To find the biaxial strain in the (10-10) plane giving Sc3Al3Ga5BN12 (P31m) a volume per atom of 10.90 Å³ (tolerance 0.02 Å³), a series of PBEsol calculations was carried out in the unnamed plane-wave code. Calculations are available only at -3, -2, -1 and 0 %.

Starting at 0 %, the result is 11.28 Å³. At this stage the result is too high. It is known that stretching a crystal usually gives it more volume, so the search moved to -2 %, which gave 11.02 Å³.

A straight line through the last two runs reaches the target at about -2.9 %. The nearest available setting is -3 %, which gives 10.90 Å³. This lies within the tolerance, so the search ends here.